Among 9 crystals of space group P4/nmm that contain fluorine, which one has a density close to 2.735 g/cm³? We accept anything within 0.100 g/cm³. Each run is a PBE calculation in VASP. Each candidate comes with a known mean atomic mass. The table shows these values.

```
candidate  mean atomic mass (u)
BaBrF                     78.74
PIF4                      38.98
CuPbOF                    76.44
BaZnAsF                   74.16
SnClF                     57.72
BaCdSbF                   97.62
PBrF4                     31.14
LaOF                      57.97
PClF4                     23.74
```

We can lean on earlier results for crystals of space group P4/nmm that contain fluorine. In those, the density is mostly higher where the mean atomic mass is higher. So we pick candidates with that in mind.

We calculate BaBrF first and get 5.019 g/cm³. Too high. We move to SnClF, whose mean atomic mass is lower at 57.72 u. That gives 4.716 g/cm³. The result is too high, so the next mean atomic mass should be lower. PBrF4 has 31.14 u. It gives 2.666 g/cm³. This meets 2.735 g/cm³ within the tolerance. So the search has found its crystal.